## A search of crystals that contain nitrogen for a given minimum optical phonon frequency

Which of the 12 crystals that contain nitrogen has a minimum optical phonon frequency of 150.1 cm⁻¹? A result within 4.0 cm⁻¹ is accepted, and the minimum optical phonon frequency is obtained for each candidate separately from PW91 calculations in SIESTA. The following values of the bulk modulus are available from earlier calculations.

```json
[
  {"candidate": "TiWCN (R3m)", "bulk modulus (GPa)": 296.0},
  {"candidate": "MgHg2N2 (P-3m1)", "bulk modulus (GPa)": 102.1},
  {"candidate": "MgSnN2 (P3m1)", "bulk modulus (GPa)": 109.0},
  {"candidate": "Al3P2N (I-4m2)", "bulk modulus (GPa)": 100.0},
  {"candidate": "ZnGeN2 (R3m)", "bulk modulus (GPa)": 146.5},
  {"candidate": "ScInN2 (R-3m)", "bulk modulus (GPa)": 177.9},
  {"candidate": "ScV2BrN2 (P-6m2)", "bulk modulus (GPa)": 147.1},
  {"candidate": "YSc2N3 (I4/mmm)", "bulk modulus (GPa)": 174.0},
  {"candidate": "YSc2N3 (P-3m1)", "bulk modulus (GPa)": 180.2},
  {"candidate": "NbMoN2 (P-6m2)", "bulk modulus (GPa)": 324.5},
  {"candidate": "ScInN2 (P4/mmm)", "bulk modulus (GPa)": 174.2},
  {"candidate": "YGaN2 (P-4m2)", "bulk modulus (GPa)": 122.4}
]
```

Among crystals that contain nitrogen, a higher bulk modulus has mostly been found to go with a higher minimum optical phonon frequency. The choice of candidates is guided accordingly.

ZnGeN2 is calculated first. The result is 114.0 cm⁻¹. As the result is too low, YSc2N3 (P-3m1) is taken next, its bulk modulus of 180.2 GPa being higher. The calculation gives 146.4 cm⁻¹. Since the target of 150.1 cm⁻¹ is met within the tolerance, this crystal is taken as the answer.